For In2O3 (R-3c), the share of In replaced by Al giving a formation energy of -2.376 eV/atom within 0.070 eV/atom is searched for, using PBEsol+D3 as implemented in GPAW 26.7.0. The settings considered here are restricted to 0, 25, 50, 75 and 100 %.

A first calculation at 0 % gives -1.693 eV/atom. Since the result at the outermost setting already exceeded the target, only settings on one side were left. The calculation was then repeated with 25 %, which gave -2.019 eV/atom. A linear estimate from the last two runs places the target near 52 %. The closest setting available is 50 %, and it yields -2.379 eV/atom. This lies within the tolerance, and the search was concluded after three runs.